**Search for a wanted volume per atom among crystals of two elements**

We look for a crystal with a volume per atom of 26.3 Å³, within 1.0 Å³, among 12 crystals of two elements. Candidates are calculated one at a time with PBE, using VASP 6.6.1.

Each candidate's mean atomic mass is already available and is shown in the table below.

```
candidate,structure,mean atomic mass (u)
Si7N,P6/mmm,26.3
CaMn3,Cu3Au type,51.2
Si5N,P-62m,25.7
H3C2,R-3m,5.4
Zn3H,Fm-3m,49.3
Bi6Te,P-1,197.4
Al3Pd,Cm,46.8
B4F,C2/m,12.4
CsAg2,P4/nmm,116.2
CuO,wurtzite,39.8
Be7B,P-43m,9.2
AsSe4,I4/m,78.2
```

The selection is guided by a trend seen in earlier results for crystals of two elements: a higher mean atomic mass mostly comes with a larger volume per atom. The first candidate is Be7B, and its volume per atom comes out at 14.1 Å³. The result is below the target. We therefore move to a crystal with a higher mean atomic mass, namely AsSe4 (78.2 u), which gives 26.0 Å³. AsSe4 meets the target with 26.0 Å³, after two runs.